Which biaxial strain in the (001) plane brings the density of Ta3Co5Rh2Ru2 (Pmm2) to 12.542 g/cm³? We accept results within 0.030 g/cm³. Each run is done with MACE 0.3.16 at the MACE-MPA-0 level. Only the settings -3, -1.5, 0, +1.5 and +3 % are available for runs.

At 0 %, the first calculation gives 12.827 g/cm³. So far the result is too high. From physics, stretching a crystal usually lowers its density. The next setting is chosen on the side this points to. +1.5 % gives 12.660 g/cm³.

The last two runs suggest, by a straight line, a setting of about +2.6 %. The closest we can use is +3 %. It gives 12.537 g/cm³. The result falls within the tolerance. The search is done, with three runs in total.

This table gathers all runs described so far. Each row is one run, in order.

\begin{tabular}{lr}
\hline
strain (\%) & density (g/cm³) \\
\hline
0 & 12.827 \\
1.5 & 12.660 \\
3 & 12.537 \\
\hline
\end{tabular}